Which of 8 films that contain tellurium has an ionisation energy of 5.031 eV, within 0.020 eV? The ionisation energy is calculated with PBE in SIESTA 5.4.2 for one candidate at a time. Before these calculations, the structures were relaxed with another method, LDA. Earlier calculations provide the band gap for every candidate, as collected in the following table.

| candidate | crystal structure | film | band gap (eV) |
|---|---|---|---|
| Ga2GeTe(11-20) | R3m | 8.3 Å | 0.64 |
| ZnTe(110) | zinc blende | 12.7 Å | 2.18 |
| Ge2SnTe2Se(11-20) | P3m1 | 6.2 Å | 0.39 |
| ZnHgTeSe(11-20) | R3m | 6.4 Å | 1.60 |
| Pt2TeSeS2(010) | Cm | 3.8 Å | 0.47 |
| MgCdTe2(11-20) | P3m1 | 6.8 Å | 2.51 |
| Zn2CdHg2Te5(010) | Cm | 4.4 Å | 2.24 |
| Sb4Te5Se(110) | C2/m | 7.1 Å | 0.53 |

The choice is guided by earlier results for films that contain tellurium: in these, a larger band gap mostly comes with a higher ionisation energy.

The first candidate is Zn2CdHg2Te5(010), and its ionisation energy comes out as 5.072 eV.

Too high a result calls for a smaller band gap, and ZnTe(110), with 2.18 eV, gives 5.021 eV.

The crystal thus meets the target within the tolerance, and the search ended.